We seek, among 15 crystals that contain molybdenum, a crystal whose maximum zone-centre phonon frequency without LO shift equals 520.02 cm⁻¹ to within 20.00 cm⁻¹. Each candidate is computed in turn with SevenNet-l3i5 in SevenNet 0.13.0. For each candidate, the mean nearest-neighbour distance from earlier calculations is shown below.

```
candidate           mean nearest-neighbour distance (Å)
NbMoSe4 (Cmmm)                                   2.5552
NbMoB4 (P6/mmm)                                  2.0006
Nb2Co7WMo3 (R3m)                                 2.4819
Zr2HfTaMo2 (Imm2)                                2.8596
TiMo3 (Cmmm)                                     2.7150
CoMo3 (Immm)                                     2.6528
Rb4MoS4 (P-43m)                                  2.7970
TiMo5N6 (P-3m1)                                  2.1593
Ti2WMoC4 (C2/m)                                  2.1692
TiAl5CoMo (P4/mmm)                               2.6587
MoGeSnC (P3m1)                                   2.1764
TiMoN (Imma)                                     2.0794
HfMoC (P3m1)                                     2.1608
V3Mo (P4/mmm)                                    2.6371
Ti3MoSi4 (Pm)                                    2.4822
```

The choice of candidates relies on a trend from earlier results for crystals that contain molybdenum: a larger mean nearest-neighbour distance mostly goes with a lower maximum zone-centre phonon frequency without LO shift.

1. The calculation for Rb4MoS4 comes first and returns 357.44 cm⁻¹.
2. A smaller mean nearest-neighbour distance is needed, and NbMoSe4 (2.5552 Å) is calculated next, returning 260.36 cm⁻¹.
3. Against expectation, NbMoSe4 moves the result away from the target, so more than mean nearest-neighbour distance is at work. The search proceeds. Next is HfMoC, whose mean nearest-neighbour distance of 2.1608 Å is smaller. Its result is 555.47 cm⁻¹.
4. Following a straight line through the last two results points to a mean nearest-neighbour distance of roughly 2.2082 Å. The nearest candidate, MoGeSnC with 2.1764 Å, gives 517.00 cm⁻¹.

This identifies the crystal sought, which concludes the search.